Runs with CHGNet 0.3.0+D3(BJ) in the chgnet package determine at which share of Ga replaced by Au the lattice parameter c of GaN (wurtzite) equals 5.21 Å, within 0.02 Å. We can run calculations only at 0, 5.56, 12.5 and 25 %.

A first run at 25 % returns 5.53 Å. The first run uses a setting at the end of the available range and gives a value that is too high. Only settings on one side remain, so the next run uses 5.56 %, which gives 5.22 Å. The result matches the target of 5.21 Å within the tolerance, and the search stops after two runs.